The task was to identify, among 14 point defects in crystals that contain zirconium, a crystal with a change in volume per atom of -1.904 % ± 0.200 %. I calculated candidates one by one using PBE+D3(BJ) in GPAW.

From earlier calculations I already have the distance to the site's neighbours for every candidate, as shown in the following table.

| candidate | crystal structure | defect | mean distance to neighbours (Å) |
|---|---|---|---|
| Zr2SeS3 | P3m1 | 8.33% As | 2.6580 |
| ZrSn3Se8 | P-3m1 | S-doped, cell of 36 atoms | 2.5934 |
| ZrCl3 | P6_3/mcm | W-doped, cell of 24 atoms | 2.4639 |
| ZrHfTeSe3 | Pm | In-doped, cell of 24 atoms | 2.8045 |
| ZrTiI2N2 | Pmm2 | Se-doped, cell of 24 atoms | 2.7222 |
| ZrHfSnSe6 | P3m1 | Br-doped, cell of 36 atoms | 2.8832 |
| ZrSe2 | CdI2 type | 25% In, +1% biaxial strain in the (0001) plane | 2.7570 |
| ZrSnSe4 | P2/m | In-doped, −3% biaxial strain in the (100) plane, cell of 24 atoms | 2.7515 |
| ZrPdWS6 | Cm | Bi-doped, cell of 27 atoms | 2.9524 |
| ZrHfSeS3 | P3m1 | As-doped, cell of 24 atoms | 2.6888 |
| ZrTeSe | P-6m2 | 25% As | 2.5927 |
| Zr2HfSeS5 | P3m1 | As-doped, cell of 36 atoms | 2.7293 |
| ZrHf3SeS7 | Cm | V-doped, cell of 24 atoms | 2.4300 |
| ZrTi2S6 | P-3m1 | Bi-doped, cell of 36 atoms | 2.6561 |

I guide the choice by a trend seen in earlier results for point defects in crystals that contain zirconium: those with a larger distance to the site's neighbours mostly have a larger change in volume per atom. My first calculation was for ZrSe2 with 25% In. It gave -1.165 %. To bring the value down, I picked As-doped ZrHfSeS3, with a smaller distance to the site's neighbours (2.6888 Å), and got -1.244 %. Since the value exceeds the target, I took Bi-doped ZrTi2S6, whose distance to the site's neighbours is smaller at 2.6561 Å. The result was 1.695 %. The result for Bi-doped ZrTi2S6 moved away from the target, against the rule of thumb, so distance to the site's neighbours alone does not settle the matter. I continued the search. Since the value exceeds the target, I took V-doped ZrHf3SeS7, whose distance to the site's neighbours is smaller at 2.4300 Å. The result was -2.968 %. From a straight line through the last two results, the target lies at a distance to the site's neighbours of about 2.4816 Å. The run for W-doped ZrCl3, the nearest remaining candidate at 2.4639 Å, gave -1.943 %. That matches the target of -1.904 % within the tolerance, so this is the crystal I was after.